## Matching a wanted volume per atom among crystals of space group P6_3/mmc

The goal is a crystal with a volume per atom of 24.61 Å³, within 2.00 Å³, from a pool of 11 crystals of space group P6_3/mmc. Calculations with HSE06, run in VASP, check the candidates one by one.

The following table lists the known mean atomic mass of each candidate.

```
candidate  mean atomic mass (u)
BeS                       20.54
BaTe                     132.47
WS2                       82.65
SrO                       51.81
NaH                       12.00
LiH                        3.97
CsI                      129.91
Si                        28.09
MoS2                      53.36
GaSe                      74.35
BN                        12.41
```

Earlier results for crystals of space group P6_3/mmc show that those with a higher mean atomic mass mostly have a larger volume per atom. This guides the choice of the next candidate.

We begin with SrO. Its volume per atom comes out as 20.31 Å³.

The value is below the target, so the next choice is MoS2, with a higher mean atomic mass of 53.36 u, and it gives 20.13 Å³.

The value for MoS2 moves the wrong way, showing that more than mean atomic mass matters. The search carries on. Since the result is too low, the search turns to GaSe, whose mean atomic mass is higher at 74.35 u. Its result is 24.58 Å³.

The answer is GaSe: its value of 24.58 Å³ meets the target, found after three runs.